### Share of Ga replaced by Al as a route to a target volume per atom in LiGaC (half-Heusler)

At which share of Ga replaced by Al does the volume per atom of LiGaC (half-Heusler) reach 9.87 Å³, within 0.01 Å³? Calculations with PET-OMAD-S in UPET answer this. Runs could be performed at 0, 25, 50, 75 and 100 % and at no other settings.

The first run, at 75 %, gives 9.85 Å³.

The value falls short of the target, and with only one run the direction is unknown. A second run at 100 % gives 9.79 Å³.

The direction was wrong. On the other side, at 25 %, the value is 9.97 Å³.

With the target bracketed by the runs at 25 % and 75 %, the next choice is 50 %. It gives 9.91 Å³.

For the neighbouring settings 50 % and 75 %, the results fall on either side of 9.87 Å³ and both lie outside the tolerance. 75 % is the closer, with 9.85 Å³. A straight line between the two results meets the target at about 67 %.